At which share of Si replaced by Ru does the lattice parameter c of Si2N2O (Cmc2_1) reach 4.923 Å, within 0.003 Å? Calculations with r2SCAN in the unnamed plane-wave code answer this. Results can be obtained at 0, 6.25, 12.5 and 25 % only.

The first run is at 6.25 % and gives 4.871 Å. The result lies below the target. The direction is not yet known from a single run. A second run at 12.5 % gives 4.884 Å. The linear estimate from the last two runs is about 31.2 %. The next run uses the nearest available setting, 25 %, and gives 4.925 Å. This lies within the tolerance. The search ends after three runs.